Among 12 crystals of four elements, one with a minimum direct gap of 5.60 eV within 0.20 eV is sought. HSE06@PBE calculations in GPAW, one candidate at a time. Prior structure relaxation: PBE. Mean atomic mass, already known, for each candidate:

| candidate | structure | mean atomic mass (u) |
|---|---|---|
| MgSnB2O6 | R-3 | 26 |
| Al3Ga2In3N8 | P3m1 | 42 |
| ZnCdHgS3 | Cm | 79 |
| Bi2Sb2Te5Se | Pm | 138 |
| Ca2MgZn3O6 | R3 | 33 |
| CaHfTa2O8 | P2 | 59 |
| Sr2HfSnO6 | C2/m | 57 |
| Na2TaNbO6 | C2 | 42 |
| Ba2NbAlO6 | Fm-3m | 49 |
| ZnPb2Se2S | Cm | 112 |
| InAgW2O8 | I-4 | 60 |
| CaHfAl2O6 | Imm2 | 37 |

Previous results for crystals of four elements mostly pair a higher mean atomic mass with a smaller minimum direct gap, and candidates are chosen accordingly.

1. Starting with Al3Ga2In3N8: minimum direct gap 1.51 eV.
2. Since the target is undershot, the next candidate is MgSnB2O6, whose mean atomic mass is lower at 26 u, and it returns 5.47 eV.

Close enough to 5.60 eV, so this is the crystal sought.